This entry tracks a search over share of Cl replaced by Br for Cs2CdPbCl6 (P4/mmm). The target is a formation energy of -1.453 eV/atom within 0.008 eV/atom, and each run uses PBE in VASP. Of all possible settings, only 0, 33.3, 50, 83.3 and 100 % can be used in a run.

At 33.3 %, the first calculation returns -1.470 eV/atom. This falls short of the target, but a single result does not fix the direction, so the second calculation is placed at 0 %. It comes out at -1.528 eV/atom. The target should fall at about 43 %, going by a straight line through the last two runs. 50 % is the nearest available choice and gives -1.432 eV/atom. Closing this search with no hit. Best result is -1.470 eV/atom from 33.3 %. The target, -1.453 eV/atom, falls between the results for the adjacent settings 33.3 % and 50 %, and a straight line between them would reach it near 41 %.